### Screening crystals of four elements for a target maximum zone-centre phonon frequency without LO shift

We search 10 crystals of four elements for a crystal with a maximum zone-centre phonon frequency without LO shift of 684 cm⁻¹, accepting deviations up to 20 cm⁻¹. Each candidate is calculated separately with LDA in VASP. For each candidate, the mean nearest-neighbour distance is already known from previous calculations, as the table shows.

| candidate | mean nearest-neighbour distance (Å) |
|---|---|
| Al3Ga3As5P (P3m1) | 2.41 |
| GaBSbAs (P3m1) | 2.24 |
| MgZrTlIr (F-43m) | 2.84 |
| Ba2CaWO6 (I4/m) | 2.11 |
| Zn2HgSeS2 (Cm) | 2.35 |
| Ca2ZrSnO6 (P4/mmm) | 2.17 |
| BaCdAsF (P4/nmm) | 2.67 |
| ScGaCu2O4 (P-3m1) | 1.86 |
| GaInAsP (R3m) | 2.45 |
| K2TaNbO6 (Fm-3m) | 2.14 |

Among crystals of four elements, a larger mean nearest-neighbour distance has in earlier results mostly gone together with a lower maximum zone-centre phonon frequency without LO shift. The search uses this to decide which candidate to try.

1. The calculation for Ca2ZrSnO6, the first candidate, yields 873 cm⁻¹.
2. To bring the value down toward the target, a crystal with a larger mean nearest-neighbour distance is chosen next: Zn2HgSeS2, at 2.35 Å, which gives 335 cm⁻¹.
3. From the last two results on a straight line, the target lies at about 2.23 Å in mean nearest-neighbour distance. The run on GaBSbAs (2.24 Å) gives 724 cm⁻¹.

The search ends here without a match. Judging from the results so far and the rule that guided the selection, the sought crystal should have a mean nearest-neighbour distance between 2.24 Å and 2.35 Å, yet none of the untried candidates falls within that interval. The closest result was that of GaBSbAs, with 724 cm⁻¹.